We want to find the pressure at which Al2CuAuSe4 (I-4) has a lattice parameter a of 5.58 Å, give or take 0.01 Å. To get there we run PBEsol calculations in Quantum ESPRESSO. Keep in mind that runs are possible only at 0, 1, 2 and 4 GPa, and at no other setting.

At 0 GPa, our first calculation comes out at 5.68 Å. Here the physics tells us where to go: pressure usually shortens the lattice parameters. Our value is too high, so we step to 2 GPa and get 5.63 Å. A straight line through the last two runs reaches the target at about 4.0 GPa. The nearest setting we can use is 4 GPa, and it gives 5.59 Å. This result is close enough to the target of 5.58 Å, which ends the search.